## Matching a wanted volume per atom within crystals of three elements

Among 15 crystals of three elements, one with a volume per atom of 28.7 Å³, within 0.8 Å³, is sought. Calculations use rev-vdW-DF2 in Quantum ESPRESSO, for one candidate at a time.

We already know the mean atomic mass of every candidate. The values are listed here.

| candidate | mean atomic mass (u) |
|---|---|
| GeSb4Te7 (P-3m1) | 121.07 |
| Mo4Te7S (Pm) | 109.09 |
| Mo2Te3Se (P3m1) | 108.95 |
| Pb2SeS (P4/mmm) | 131.36 |
| AlSiS (R-3m) | 29.04 |
| InB7N8 (Amm2) | 18.91 |
| GeSn3O4 (Cm) | 61.59 |
| InNiSi (I4mm) | 67.20 |
| Ge2As2O5 (P-3m1) | 41.68 |
| TaSiC2 (Pmm2) | 58.26 |
| ZnSnTe2 (R3m) | 109.82 |
| Ge3SnBr8 (P-6m2) | 81.32 |
| WMoTe4 (Pmma) | 131.70 |
| TaPtTe5 (Cmcm) | 144.86 |
| NaAgCl2 (P4/mmm) | 50.44 |

Earlier results for crystals of three elements show that those with a higher mean atomic mass mostly have a larger volume per atom. This guides the choice of candidate.

The search begins with Mo4Te7S, which gives a volume per atom of 24.7 Å³. Since the result is too low, Pb2SeS comes next. Its mean atomic mass of 131.36 u is higher. The calculation gives 27.9 Å³. This is the crystal that was looked for. The search took two runs.